## Which share of Al replaced by Sc gives the wanted mean nearest-neighbour distance for InAlN2 (P3m1)

For InAlN2 (P3m1), I need the share of Al replaced by Sc that brings the mean nearest-neighbour distance to 2.11 Å, within 0.01 Å. The runs use PBEsol in VASP 6.6.1. The available settings are 0, 33.3, 66.7 and 100 %, and nothing in between.

Starting point 33.3 %. Result: 1.98 Å. Too low. One run does not show which way to go, so I try 66.7 %. It gives 2.02 Å. Closer, not there yet. I continue to 100 % and get 2.11 Å. This is close enough to 2.11 Å. The search ends after three runs.